The aim is to find, among 12 crystals that contain nitrogen, one whose mean nearest-neighbour distance comes to 2.244 Å, within 0.010 Å. I ran r2SCAN in the unnamed plane-wave code for one candidate at a time. The mean atomic mass of each candidate was already known. I list it below.

| candidate | structure | mean atomic mass (u) |
|---|---|---|
| Si2CN4 | P2_1/m | 17.7 |
| Zr2HfN3 | P-3m1 | 67.2 |
| ScHfN2 | P4/nmm | 62.9 |
| YGa2InN4 | Cm | 49.9 |
| ZnSnN2 | R3m | 53.0 |
| ZrInN2 | P4/nmm | 58.5 |
| AlGa4Sb4N | R3m | 80.7 |
| Sc2GaIn2N5 | R3m | 45.9 |
| TiW5N6 | P-31m | 87.6 |
| Hf4CN2 | I4/mmm | 107.7 |
| Sc2GaN3 | P-6m2 | 33.6 |
| Zr2CN | P-3m1 | 52.1 |

For crystals that contain nitrogen, the earlier data suggest a pattern: the mean atomic mass and the mean nearest-neighbour distance mostly rise together. So when I needed a larger mean nearest-neighbour distance, I looked at candidates with a higher mean atomic mass.

I started with AlGa4Sb4N, whose mean nearest-neighbour distance came out as 2.440 Å.

That is too high, so I moved to a crystal with a lower mean atomic mass: ZrInN2, at 58.5 u. It gave 2.287 Å.

The last two results place the target at a mean atomic mass of about 52.3 u on a straight line. Nearest among the remaining crystals is Zr2CN (52.1 u), which gave 2.321 Å.

Zr2CN did not follow the rule of thumb: its result moved away from the target. So the mean atomic mass is only part of the picture, and the search continued. To bring the value down, I turned to a crystal with a lower mean atomic mass. That was Sc2GaIn2N5, at 45.9 u, which gave 2.236 Å.

The value is close enough to 2.244 Å, so this crystal is the one I wanted, found after four runs.